# Tuning the volume per atom of TaNb2VO10 (Pm) by strain along [010] under uniaxial stress

Using UPET with PET-OMat-S+D3(BJ), we searched for the strain along [010] under uniaxial stress that brought the volume per atom of TaNb2VO10 (Pm) to 13.911 Å³, within a tolerance of 0.010 Å³. Only the settings -2.4, -1.2, 0, +1.2 and +2.4 % were available for the calculations.

At 0 %, the initial run resulted in 13.840 Å³. The next step followed from the fact that stretching a crystal usually gives it more volume. Given that the value so far was too low, +1.2 % was evaluated and produced 13.907 Å³. This met the target of 13.911 Å³ within the tolerance, completing the search after two runs.